### Which pressure brings Ni2Ge (P6_3/mmc) to the set lattice parameter a

Target: a lattice parameter a of 3.92 Å for Ni2Ge (P6_3/mmc), within 0.01 Å, to be reached by adjusting the pressure. Runs use PBE in GPAW. The settings open to us are limited to 0, 5, 10, 15 and 20 GPa.

The first run, at 0 GPa, gives 4.03 Å. Pressure usually shortens the lattice parameters. With the current value too high, that points to 10 GPa, which gives 3.97 Å. A straight line through the last two runs reaches the target at about 18.3 GPa. The nearest available setting is 20 GPa, which gives 3.92 Å. Target reached within the tolerance after three runs, so no further runs are needed.